Finding the strain along [110] under uniaxial stress at which ScAl2N3 (I-4m2) reaches a given phonon-limited electron mobility at 300 K

To find the strain along [110] under uniaxial stress that gives ScAl2N3 (I-4m2) a phonon-limited electron mobility at 300 K of 454.86 cm²/(V s) within 0.90 cm²/(V s), I ran PBEsol calculations in Quantum ESPRESSO 7.5. The mobility also draws on other calculations: HSE06 bands from VASP, and GGA electron–phonon couplings from Quantum ESPRESSO. Runs are possible only at -1.5, -1, -0.5 and 0 %.

Starting at 0 % gives 459.26 cm²/(V s). With the first run at the limit of the range giving a value that was too high, every remaining setting lies on one side of it. Next in line was -0.5 %, which gave 454.57 cm²/(V s). This lies within the tolerance of the target, which ends the search. By interpolation, the exact target of 454.86 cm²/(V s) lies at about -0.469 %.